My aim was to find the biaxial strain in the (110) plane for which the in-plane stress of Ti2C (Fd-3m) comes to 2.2 GPa with an accuracy of 0.5 GPa. I did this with GFN1-xTB in tblite. Runs were possible only at -1.6, -0.8, +0.8 and +1.6 %, so I had to choose from these values.

At −1.6 %, where I began, the value came out as −5.2 GPa. Because more stretching needs more tensile stress, and my value was too low, I tried −0.8 % next and obtained −2.6 GPa.

A linear estimate from the last two runs put the target at about +0.68 %. I could not use that value exactly, so I ran +0.8 % instead and obtained 2.5 GPa. The result is within the tolerance, which ended the search after three runs.